**Finding the pressure that gives AuSbS2 (C2/m) the wanted volume per atom**

The question here is which pressure gives AuSbS2 (C2/m) a volume per atom of 21.28 Å³, within 0.03 Å³, and we settled it with PET-MAD-S 1.6 calculations in UPET 0.3.1. Calculations are available only at 0, 0.5, 1 and 1.5 GPa, so the answer is limited to these settings.

A first calculation at 0 GPa yields 21.50 Å³.

Given that pressure lowers the volume per atom, a value that is too high points toward 0.5 GPa, and the run there gave 21.28 Å³.

This is within the tolerance, which ends the search after two runs.